The biaxial strain in the (010) plane at which Zr2TiNiSi4 (Pm) reaches a target density

We look for the biaxial strain in the (010) plane that brings the density of Zr2TiNiSi4 (Pm) to 5.48 g/cm³ within 0.01 g/cm³, calculating with PET-OMAD-S in UPET. We can perform runs at -3, -2, -1 and 0 %, but at no other settings.

At 0 %, the starting point, the calculation gives 5.35 g/cm³. So far the result is too low. It is known that stretching a crystal usually lowers its density. The search therefore continues with −1 %, and the calculation returns 5.41 g/cm³.

A straight line through the last two runs reaches the target at about −2.2 %. The nearest available setting is −2 %, which gives 5.48 g/cm³. The deviation from the target is now within the tolerance. The search therefore ends after three runs.